Finding the strain along [100] under uniaxial stress that gives Mg2ZnCd3Te6 (C222) a target volume per atom

At which strain along [100] under uniaxial stress does the volume per atom of Mg2ZnCd3Te6 (C222) reach 33.509 Å³, within 0.006 Å³? We answer this with r2SCAN calculations in VASP. Only the settings -0.5, 0, +0.5 and +1 % can be used.

The search begins at 0 %, which gives 33.542 Å³. The last result is too high, and stretching a crystal usually gives it more volume. The next setting is -0.5 %. It yields 33.505 Å³. That is close enough to 33.509 Å³. No further runs are needed.